Which of 10 crystals that contain niobium has a density of 6.722 g/cm³, within 0.200 g/cm³? We calculate the density one candidate at a time with SevenNet-l3i5 in SevenNet.

The following table gives the known mean atomic mass of every candidate.

| candidate | structure | mean atomic mass (u) |
|---|---|---|
| Ba2NbRuO6 | P4/mmm | 56.46 |
| LiNbO2 | P3m1 | 32.96 |
| Nb3Al3N8 | Pm | 33.69 |
| ZrTa2Nb3N6 | Amm2 | 67.99 |
| Ta2NbCN2 | P3m1 | 82.47 |
| Ta2NbCo9 | P-3m1 | 82.10 |
| TiNbMo2 | P2/m | 83.17 |
| RbNb4O5F | P4/mmm | 50.55 |
| TaNbAsP | Pc | 94.94 |
| ZrHfTiNbO8 | I-4 | 44.87 |

For crystals that contain niobium, a higher density has mostly been found together with a higher mean atomic mass, and the selection relies on this.

For Ta2NbCo9, the first candidate, the density comes out as 11.271 g/cm³.

Too high: the next candidate needs a lower mean atomic mass. ZrHfTiNbO8, at 44.87 u, yields 6.591 g/cm³.

No further candidates need to be examined, since this crystal meets the tolerance.